The aim was to find the share of Ga replaced by Re at which the maximum gap near the Fermi level of GaN (wurtzite) reached 2.511 eV, within 0.008 eV. Calculations with r2SCAN in the unnamed plane-wave code were used. Runs were possible only at 0, 2.78, 4.17 and 6.25 %.

The search started at 0 %, which gave 2.351 eV. The search opened at an extreme setting. The value there was under the target, so the next run moved inward to 2.78 %, which yielded 2.395 eV.

Since the last step had not gone far enough, the search continued to 4.17 %, which gave 2.451 eV. A straight line through the two latest runs gave about 5.7 % for the target, so the next run was at 6.25 %, the closest available. It gave 2.512 eV. This was close enough to 2.511 eV to end the search. In total it took four runs.